# Finding a crystal with a target density among crystals of space group I4/mmm

We search 13 crystals of space group I4/mmm for a density of 4.3 g/cm³, allowing 0.1 g/cm³. The density of each candidate is computed separately with PBE in VASP. The known mean atomic mass of all candidates is listed in the following table.

```
candidate	mean atomic mass (u)
Pb4TeSe3	149
BiBr2	123
Be3TeSe2	52
BaBe3	41
Sr3Os	113
MgZn4O	50
ScAs4	69
Be3CdSe4	57
Pr3MgH2	75
SiSb2Cl2	69
Cd3SnS4	73
Rb4SbP3	70
NaZr3	74
```

Among crystals of space group I4/mmm, a higher mean atomic mass has mostly gone with a higher density in earlier results, and the search uses this as a guide. The first candidate is Be3CdSe4, and its density comes out as 5.4 g/cm³. The result exceeds the target. We move to a lower mean atomic mass and take BaBe3 (41 u), which yields 3.6 g/cm³. A straight line through the last two results puts the target at a mean atomic mass of about 47 u. Of the remaining candidates, MgZn4O comes nearest (50 u), and it gives 4.3 g/cm³. The result is close enough to 4.3 g/cm³, and this crystal completes the search.